## A search for Young's modulus among crystals that contain indium

Here we search 12 crystals that contain indium for a Young's modulus of 105.5 GPa, to within 7.0 GPa. Each candidate is calculated in turn with r2SCAN, using the unnamed plane-wave code.

Earlier calculations already give the formation energy of each candidate:

\begin{tabular}{lrr}
\hline
candidate & structure & formation energy (eV/atom) \\
\hline
MnGaInTe4 & I-4 & -0.49 \\
In3As2P & Imm2 & -0.38 \\
InBi & zinc blende & -0.08 \\
Ga3InAs4 & P-43m & -0.42 \\
Al2In2As3P & Pm & -0.50 \\
YSc2InN4 & I4/mmm & -1.49 \\
InAlN2 & P3m1 & -0.74 \\
Sc3InC & Pm-3m & -0.86 \\
GaInAsN & I2\_12\_12\_1 & -0.12 \\
BaInBO3F2 & P-62c & -2.93 \\
ScGaIn2O6 & R3 & -2.37 \\
Al2In2Sb3As & Amm2 & -0.29 \\
\hline
\end{tabular}

Previous results for crystals that contain indium point to a simple pattern. Where the formation energy is higher, the Young's modulus is mostly lower, and the search follows that. Candidate one is YSc2InN4, and it gives 309.1 GPa. That is too high, so a crystal with a higher formation energy is next: InBi, whose formation energy is -0.08 eV/atom. It gives 42.6 GPa. A linear estimate from the last two results points to a formation energy of about -0.41 eV/atom. The closest remaining candidate is Ga3InAs4 (-0.42 eV/atom), which gives 102.7 GPa. This crystal fits the target, and the search ends here.